### Selection of a crystal with a prescribed surface energy from films that contain copper

This entry documents a search among 10 films that contain copper for a surface energy of 2.373 J/m² (tolerance 0.080 J/m²), evaluating candidates individually with LDA in Quantum ESPRESSO 7.5.

Each candidate's mean nearest-neighbour distance has already been calculated. The values are given in the table below.

```
candidate      crystal structure    film  mean nearest-neighbour distance (Å)
Cu4Au(10-11)                R-3m   4.6 Å                               2.4149
CuSn(10-10)            NiAs type   7.1 Å                               2.5068
MgCuO2(001)             I4_1/amd   9.1 Å                               1.9942
Cu2IN(100)                 I-4m2   7.1 Å                               1.9820
BaSrCuO3(010)               Imm2   6.0 Å                               2.1000
Co4Cu(001)                  Immm  12.2 Å                               2.3665
Al2Cu(100)                I4/mcm   8.9 Å                               2.4393
CuPt(110)                   P4mm   3.9 Å                               2.4756
Fe2CoCu(110)                Pmmm   4.0 Å                               2.3312
Sr2CuO4(001)              I4/mmm  12.1 Å                               2.0564
```

Among films that contain copper, a larger mean nearest-neighbour distance has mostly gone with a higher surface energy in earlier results, and the search uses this as a guide.

MgCuO2(001) is taken first. Its surface energy comes out as 0.614 J/m².

Too low, so the search moves to a larger mean nearest-neighbour distance. Cu4Au(10-11), with 2.4149 Å, gives 1.637 J/m².

This result is too low. A crystal with a larger mean nearest-neighbour distance is therefore next. This is CuPt(110), with a mean nearest-neighbour distance of 2.4756 Å. It gives 2.385 J/m².

The search therefore ends with this crystal, having required three runs in total.